The goal is the biaxial strain in the (001) plane at which SrH2 (Pnma) has a mean nearest-neighbour distance of 2.4749 Å, to within 0.0008 Å. Runs use PBE in VASP. Settings available for runs: -3.6, -2.4, -1.2 and 0 %. Intermediate values are not covered.

We start at −3.6 % and obtain 2.4673 Å.
The value so far is too low. Since stretching a crystal usually moves its atoms apart, the next setting is −2.4 %, which gives 2.4699 Å.
From a linear estimate the target lies at about −0.1 %. Running at the nearest setting, 0 %, yields 2.4773 Å.
A straight line through the two latest runs hits the target near −0.8 %, so the next run is at −1.2 %. It gives 2.4734 Å.
The closest result is 2.4734 Å for −1.2 %, which is still outside the tolerance. Its neighbour setting gives a result on the other side of 2.4749 Å, so the target lies between −1.2 % and 0 %. A straight line through both results crosses the target at about −0.7 %.